Which of 14 films with (110) faces has a density of states near the Fermi level of 1.009 states/eV per atom, within 0.040 states/eV per atom? To answer this, candidates are calculated one after another using PBE in CP2K 2026.2. Earlier calculations give the following values of mean nearest-neighbour distance for the candidates.

| candidate | crystal structure | film | mean nearest-neighbour distance (Å) |
|---|---|---|---|
| TiRu2W(110) | P4/mmm | 8.4 Å | 2.610 |
| InN(110) | rock salt | 11.5 Å | 2.307 |
| Al2NiCu(110) | P4/mmm | 8.2 Å | 2.494 |
| Pt(110) | fcc | 4.2 Å | 2.684 |
| TiAl(110) | P4/mmm | 14.0 Å | 2.802 |
| Al4Ni(110) | I4/m | 13.0 Å | 2.515 |
| W2Si2GeC(110) | – | 9 Å, C at the surface | 2.200 |
| Ru(110) | fcc | 8.0 Å | 2.575 |
| NiSiGe(110) | half-Heusler | 3.9 Å | 2.355 |
| ScAg(110) | CsCl type | 12.0 Å | 2.915 |
| TiN(110) | rock salt | 6.0 Å | 2.013 |
| NiPdSiGe(110) | Pmm2 | 9.3 Å | 2.429 |
| ZnNi(110) | P4/mmm | 9.6 Å | 2.494 |
| WGe2(110) | I4/mmm | 9.4 Å | 2.597 |

Among films with (110) faces, a larger mean nearest-neighbour distance has mostly gone with a higher density of states near the Fermi level in earlier results. This trend is used to choose which candidate to try.

Starting with Al4Ni(110) gives a density of states near the Fermi level of 0.443 states/eV per atom.

This is too low, so a crystal with a larger mean nearest-neighbour distance comes next: TiAl(110), whose mean nearest-neighbour distance is 2.802 Å. It gives 0.990 states/eV per atom.

That matches the target of 1.009 states/eV per atom to within tolerance, so this crystal is the one sought, found after two runs.